For Li2O (antifluorite), we look for the pressure at which the minimum direct gap comes to 5.605 eV, allowing 0.030 eV either way. We use PBEsol in ABINIT 10.8.3 for each calculation. We can only run the calculations at the following settings: 0, 2, 4 and 8 GPa. Values in between are not available.

The first run, at 0 GPa, gives 5.287 eV. Here is what we know so far: the first run used the end of the range, and its value is too low. The remaining settings all lie on one side of it. Trying 2 GPa next, we get 5.455 eV.

The linear estimate from the last two runs is about 3.8 GPa. The closest setting we can use is 4 GPa, which gives 5.623 eV. Good, that lies within the tolerance of the target value. The search ends here.